To determine the biaxial strain in the (001) plane at which CoNiSiGe (Pm) attains an in-plane stress of −3.1 GPa, within 0.3 GPa, a series of PBEsol calculations was carried out in VASP 6.6.1. Only the settings -1, -0.5, +0.5 and +1 % can be examined, as the runs are restricted to these values.

Starting at +1 %, the calculation gives 2.9 GPa. It is known that more stretching needs more tensile stress. As the result so far was too high, the search continued with +0.5 %, yielding 1.5 GPa. Drawing a straight line through the last two points suggests a setting of about −1.14 %. The calculation at −1 %, the nearest possible value, gives −3.1 GPa. This is close enough to the target of −3.1 GPa, and the search ended after three runs.